We look for the share of Cl replaced by Br at which Ca2AsCl (P3m1) has an electronic permittivity of 5.31. A difference of 0.01 is allowed. The runs use PBEsol in VASP 6.6.1. The available settings are 0, 33.3, 66.7 and 100 %. Runs at any other setting are not possible.

We begin with 33.3 % and obtain 5.22.

This is too low. One run does not show which way to go, so we try 0 %. It gives 5.18.

The direction was wrong. We turn around and try 66.7 %. It gives 5.27.

The linear estimate from the last two runs is about 96 %. The closest setting we can use is 100 %. There the result is 5.31.

The value matches 5.31 within the tolerance, and no further run is needed.